# Search among crystals of space group Imm2 for a target minimum optical phonon frequency

This section looks for a minimum optical phonon frequency of 100 cm⁻¹ among 13 crystals of space group Imm2, with a tolerance of 5 cm⁻¹. Calculations use MACE-MPA-0 in MACE 0.3.16 and are done one by one.

The table below lists the bulk modulus of each candidate from earlier calculations.

| candidate | bulk modulus (GPa) |
|---|---|
| Al3Co | 112.4 |
| Mg2Zn2CdTe5 | 38.6 |
| AlGa2As2N | 75.8 |
| HfTiCrN3 | 217.8 |
| SrZn2Si2 | 57.2 |
| VMoP2 | 197.1 |
| Ti2NbCN2 | 274.6 |
| Mg2Zn2CdSe5 | 47.9 |
| EuZn2AlPt | 65.1 |
| TaSi4C5 | 183.6 |
| Mg2Zn2CdS5 | 60.1 |
| Hf2Ti2NbC5 | 264.2 |
| ZrTiNbN3 | 267.4 |

Earlier data on crystals of space group Imm2 show a trend. A higher bulk modulus mostly comes with a higher minimum optical phonon frequency.

The search begins with EuZn2AlPt. The calculated minimum optical phonon frequency is 69 cm⁻¹.

The result falls short of the target. We move to Al3Co, with a higher bulk modulus of 112.4 GPa, and get 186 cm⁻¹.

From a straight line through the last two points, the target lies near a bulk modulus of 77.6 GPa. We take AlGa2As2N, at 75.8 GPa, and get 86 cm⁻¹.

The search ends without a match. Based on the results so far and the search rule, the wanted crystal should have a bulk modulus between 75.8 GPa and 112.4 GPa. No untried candidate falls in that range. The closest result was for AlGa2As2N, at 86 cm⁻¹.